**Finding the biaxial strain in the (111) plane that gives Be4Se3S (P-43m) a chosen density**

The goal here is to find the biaxial strain in the (111) plane at which Be4Se3S (P-43m) has a density of 4.00 g/cm³, within 0.01 g/cm³. We answer this with PBE, using VASP. Keep in mind that the settings are fixed in advance. Only -3, -2, -1 and 0 % can be used.

We start at 0 %. This gives 3.81 g/cm³. At this point the value is too low. It is known that stretching a crystal usually lowers its density, so the search moves to -2 %. The result there is 3.93 g/cm³.

A straight line through the last two runs reaches the target at about -3.2 %. The nearest available setting is -3 %, which gives 4.00 g/cm³. That is close enough to 4.00 g/cm³, and no further runs are needed.